This search seeks the biaxial strain in the (001) plane for which the density of TaNbN2 (C2/m) equals 12.01 g/cm³ within 0.05 g/cm³. All runs are PBE calculations in CP2K. Only the settings -3, -1.5, 0, +1.5 and +3 % are available for calculation.

Run 1 is at 0 % and gives 11.68 g/cm³.

The search has so far given a value that is too low. We used the fact that stretching a crystal usually lowers its density to choose the next setting. That setting is -1.5 %. The result is 11.92 g/cm³.

The direction was right, but the step was short. At -3 %, further on, the result is 12.16 g/cm³.

The search ends without a setting that meets the tolerance. The two neighbouring settings -3 % and -1.5 % bracket the target of 12.01 g/cm³. Their results both lie outside the tolerance. The closest result is 11.92 g/cm³, obtained with -1.5 %. Interpolating linearly between them gives about -2.1 %.

The runs described above are summarized below in the order in which they were performed.

| strain (%) | density (g/cm³) |
|---|---|
| 0 | 11.68 |
| -1.5 | 11.92 |
| -3 | 12.16 |